The aim is to identify, among 13 crystals that contain magnesium, a crystal with an electronic permittivity within 0.1 of 3.1. The electronic permittivity is obtained with PBE in VASP for a single candidate at a time.

The table below gives, for each candidate, the band gap obtained in earlier calculations.

```
candidate         structure  band gap (eV)
MgAl2SiO6             P-6m2            1.4
MgC2                 I4/mmm            1.8
Mg3ZnS4               P-43m            2.9
Mg2SeS                P-4m2            2.8
MgZnSe2               P-4m2            1.7
Mg2ZnS3               P-3m1            1.6
SrMgCl4                R-3m            3.8
MgZnCl4                Cmmm            3.3
Mg2ZrO4              spinel            4.5
Mg2SiO4              spinel            4.8
MgSnO3     cubic perovskite            0.8
MgZnSiO4               Imma            3.0
Mg6TeSe5               P3m1            1.6
```

Among crystals that contain magnesium, a larger band gap has generally gone together with a lower electronic permittivity in earlier results, and the search makes use of this.

1. The first candidate is MgZnSe2, for which the electronic permittivity comes out as 5.8.
2. This is too high, so a crystal with a larger band gap is taken next: Mg2ZrO4, whose band gap is 4.5 eV. It gives 3.6.
3. The value lies above the target. The search therefore turns to Mg2SiO4, whose band gap of 4.8 eV is larger, and obtains 3.0.

This value agrees with the target of 3.1 within the tolerance, so this crystal is the one sought.